The aim is the biaxial strain in the (0001) plane giving AlGa4InP6 (R3) a density of 3.78 g/cm³, within 0.01 g/cm³, found by MACE-MPA-0 calculations in MACE. Results are available solely for -2, -1, 0, +1 and +2 %.

Initially, at −2 %, the value is 3.95 g/cm³. The value so far is too high. Since stretching a crystal usually lowers its density, the next run uses −1 %, which gives 3.89 g/cm³.

By a straight line through the two latest runs, the target lies at about +0.8 %, so +1 % is next, giving 3.78 g/cm³. The result matches the target of 3.78 g/cm³ within the tolerance, so the search ends after three runs.